For ZnO (wurtzite), the pressure is to reach 4.42 GPa, within 0.90 GPa. The isotropic strain needed for this is found with PBE calculations in the unnamed code. Runs are available only at -1.02, -0.28, +1.2 and +5.34 %.

The first setting is +5.34 %. It gives −14.24 GPa. The next run uses +1.2 % and gives −4.26 GPa. This choice follows from the last result, which was too low, and from the fact that compressing the lattice raises the pressure. A linear estimate from the last two runs puts the target near −2.40 %. The closest available setting is −1.02 %, which gives 4.24 GPa. The result is close enough to the target. The search took three runs.